Among 11 crystals that contain germanium, we look for one with a maximum atomic spin moment of 3.0 μB, within 0.2 μB. We calculate candidates one by one with PBE+U in VASP. Previous calculations supply the volume per atom for all candidates, which the table shows.

```
candidate             volume per atom (Å³)
EuFe4Co5Ge4 (I4/mcm)                 13.74
Gd4GeSb7 (P1)                        27.70
KCoGe2O6 (C2/c)                      13.04
EuRu2GeC (Cmcm)                      16.60
EuZrGeO5 (P-1)                       14.59
Ba3V2Ge4O14 (C2)                     14.88
Gd2Ru3Ge5 (Ibam)                     18.08
Sr3MnGe5O14 (P321)                   14.01
EuNi9Ge4 (I4/mcm)                    13.40
GdFe4Ge2 (Pnnm)                      15.05
YCoGe2O7 (Cmme)                      11.37
```

Earlier results on crystals that contain germanium point to a trend: where the volume per atom is larger, the maximum atomic spin moment is mostly larger. This trend guides the choice.

The first candidate is Gd4GeSb7. It gives 6.9 μB. Since the value lies above the target, we move to a smaller volume per atom and take Gd2Ru3Ge5, at 18.08 Å³. It yields 6.9 μB. That is too high, so we turn to a crystal with a smaller volume per atom: KCoGe2O6, with 13.04 Å³. It gives 3.1 μB. The result lies within the tolerance of the target, which makes this the crystal we seek.